**Search for a target minimum direct gap among crystals of two elements**

Calculations with PBE+D3(BJ) in the unnamed plane-wave code, made for one candidate at a time, are used to identify which of 12 crystals of two elements has a minimum direct gap of 4.68 eV, within 0.20 eV. For each candidate, the volume per atom is known from earlier calculations and is given here.

```
candidate     structure  volume per atom (Å³)
MoTe2      2H-MoS2 type                  24.2
Bi2Te3      tetradymite                  33.6
MgH2          CdI2 type                  10.6
GaS            P6_3/mmc                  21.6
SnSe2         CdI2 type                  25.6
MgH2         CdCl2 type                  10.1
PbI2       2H-MoS2 type                  41.4
ZrSe2         CdI2 type                  24.3
CdI2          CdI2 type                  35.5
WS2        2H-MoS2 type                  17.4
SiO2          CdI2 type                   9.6
CeO2          CdI2 type                  16.9
```

Earlier results for crystals of two elements show that those with a larger volume per atom mostly have a smaller minimum direct gap, and this guides the choice. For the first candidate, GaS, the minimum direct gap comes out as 1.65 eV. The value is below the target. Moving to a smaller volume per atom, the search turns to SiO2 (9.6 Å³), which gives 6.40 eV. According to a linear estimate from the last two results, the target corresponds to a volume per atom of about 13.9 Å³. The nearest remaining candidate is CeO2, at 16.9 Å³, which yields 2.40 eV. Joining the last two results by a straight line gives a volume per atom of roughly 12.7 Å³ for the target. With a volume per atom of 10.6 Å³, MgH2 (CdI2 type) is the closest of those left, and its result is 4.82 eV. In total four runs were needed to find the crystal that was looked for.